We want to find the biaxial strain in the (001) plane at which ZrO2 (P2_1/c) attains a mean nearest-neighbour distance of 2.112 Å, to within 0.004 Å. This is done with a series of calculations using PBEsol in Quantum ESPRESSO. In answering it, we can draw only on calculations at -3, -1.5, 0, +1.5 and +3 %, the settings at which runs are possible.

The first run, at -1.5 %, gives 2.059 Å.
The result up to this point is too low. It is known that stretching a crystal usually moves its atoms apart, so the setting has to be shifted accordingly, and with 0 % the calculation gives 2.083 Å.
A linear estimate from the last two runs places the target at roughly +1.8 %, so the next run is at the nearest available setting, +1.5 %. It gives 2.105 Å.
Moving further in the same direction, to +3 %, follows from the last step having come up short. The result there is 2.123 Å.
In the end, no setting qualifies. The target of 2.112 Å falls between the results for the adjacent settings +1.5 % and +3 %, and both lie outside the tolerance. The closest result belongs to +1.5 %, namely 2.105 Å, and linear interpolation between the two indicates that the target would be met at about +2.1 %.